Target: a Young's modulus of 58.98 GPa ± 0.90 GPa for PbSe (rock salt). Runs with PET-OMAD-S in UPET vary the share of Pb replaced by Ge until the target is met. Runs are possible only at 0, 25, 50, 75 and 100 %.

We start at 75 % and get 74.43 GPa.

That is too high. One run does not show which way to go, so a second run follows at 25 %. It gives 60.97 GPa.

The result moves closer but still misses the target. A run further on, at 0 %, gives 56.37 GPa.

The target, 58.98 GPa, falls between two neighbouring settings, 0 % and 25 %. Neither result lies within the tolerance, so no setting fits. 25 % comes nearest with 60.97 GPa. By linear interpolation, the target corresponds to about 14 %.

The table below lists all runs in the order in which they were made.

| share replaced (%) | Young's modulus (GPa) |
|---|---|
| 75 | 74.43 |
| 25 | 60.97 |
| 0 | 56.37 |